We search 12 crystals that contain tin for a band gap of 2.442 eV. The tolerance is 0.080 eV. Candidates are calculated one at a time with WC in FLEUR MaX-R8.1. These calculations use structures that were relaxed with HSE06. We already know the mean atomic mass of every candidate. It is listed below:

| candidate | mean atomic mass (u) |
|---|---|
| Sn4Se7S (R3m) | 88.3 |
| SnS (Pnma) | 75.4 |
| Sn2Bi2O7 (Fd-3m) | 69.8 |
| SiSn6O8 (F-43m) | 57.9 |
| SnPb5Te6 (C2/m) | 160.0 |
| Sn4Se5S3 (Cm) | 80.5 |
| SiGeSn2O8 (I-4m2) | 38.8 |
| SnSe2 (Fd-3m) | 92.2 |
| SnPbO3 (I4/mcm) | 74.8 |
| ZrSnO4 (P-4m2) | 45.7 |
| SnSiO4 (P321) | 35.1 |
| ZrSnO4 (Pmmn) | 45.7 |

We know something from earlier results. In crystals that contain tin, the band gap is mostly smaller when the mean atomic mass is higher. The search uses this.

First candidate: SnPb5Te6, with a band gap of 0.459 eV.

Too low. The next choice is Sn4Se5S3, whose mean atomic mass is lower, at 80.5 u. Its result is 0.404 eV.

This goes against the rule of thumb: Sn4Se5S3 lies further from the target. The mean atomic mass alone does not decide the outcome. We go on. We are below the target. We pick a crystal with a lower mean atomic mass. That is SnSiO4, with 35.1 u, and it gives 2.460 eV.

This is the crystal we wanted. No further candidates are needed.